To find the share of Te replaced by Se giving GeTe (single layer) a band gap of 1.07 eV (tolerance 0.01 eV), a series of PBE calculations was run in VASP. Calculations are available only at the following settings: 0, 37.5, 50, 75 and 100 %.

At 0 %, the calculated value is 0.84 eV.
Run 1 was made at an extreme setting. Its result falls short of the target, which leaves the settings on one side as the only candidates. 50 % follows and yields 1.00 eV.
A straight line through the last two runs reaches the target at about 72 %. The nearest available setting is 75 %, which gives 1.06 eV.
The result is within the tolerance, so no further runs are needed. Total: three runs.